At what strain along [100] under uniaxial stress does the volume per atom of TiMo3Ge8 (Pm) come to 15.57 Å³, within 0.01 Å³? To answer this, we ran calculations with PBEsol in GPAW at a sequence of settings. Only the settings -3, -2, -1 and 0 % were available for runs, and no values between them have been computed.

The search opened with a run at 0 %, which gave 15.68 Å³. Since stretching a crystal usually gives it more volume, and the value found so far was too high, the search shifted to -1 %, where the result was 15.60 Å³. That step was in the right direction but fell short, and going on to -3 % gave 15.45 Å³. The runs at -3 % and -1 % enclose the target, and a run at -2 %, between the two, gave 15.53 Å³. The search ended without a setting that meets the tolerance. The target of 15.57 Å³ lies between the results for the neighbouring settings -2 % and -1 %, but neither comes close enough, and the nearer of the two is -1 % with 15.60 Å³. A straight line between the two results reaches the target at about -1.4 %.